The search seeks, among 9 elemental crystals, one with a bulk modulus of 169 GPa to within 4 GPa, calculating each candidate in turn with revPBE in SIESTA 5.4.2. The mean nearest-neighbour distance of each candidate, known from earlier calculations, is listed below.

```
candidate	structure	mean nearest-neighbour distance (Å)
V	bcc	2.62
C	P6_3/mmc	1.55
Si	P6_3/mmc	2.38
Ni	fcc	2.51
Au	fcc	2.98
Al	hcp	2.84
Sr	bcc	4.10
Pd	fcc	2.80
Nb	bcc	2.88
```

Candidates are selected according to a trend among elemental crystals: earlier results show that a larger mean nearest-neighbour distance mostly goes with a lower bulk modulus.

For Sr, the first candidate, the bulk modulus comes out as 18 GPa. Too low, so the search turns to a smaller mean nearest-neighbour distance, choosing Au (2.98 Å), which gives 127 GPa. The last two results, joined by a straight line, point to a mean nearest-neighbour distance near 2.55 Å. Among those left, Ni at 2.51 Å is closest, and it gives 169 GPa. This meets the target of 169 GPa within the tolerance, so the crystal is the one looked for.